The task is set for MgZnO2 (P3m1). At which biaxial strain in the (10-10) plane does its minimum direct gap come to 2.358 eV, within 0.009 eV? Calculations with PBEsol in the unnamed code are used to answer this. Runs are possible only at -3, -2, -1 and 0 %.

The starting point is 0 %. There, 2.248 eV is found.

Too low a value was returned by the first run. That run had been made at an extreme setting. For this reason the remaining candidates all lie on one side, and -2 % is taken next. The result is 2.341 eV.

The direction was right, but the step was too short. The next run is made at -3 %. The result is 2.384 eV.

No setting meets the tolerance. The target of 2.358 eV lies between the results of -3 % and -2 %, which are neighbours among the available settings. Neither result is close enough. The nearest is obtained with -2 %, at 2.341 eV. A straight line between the two results reaches the target at about -2.4 %.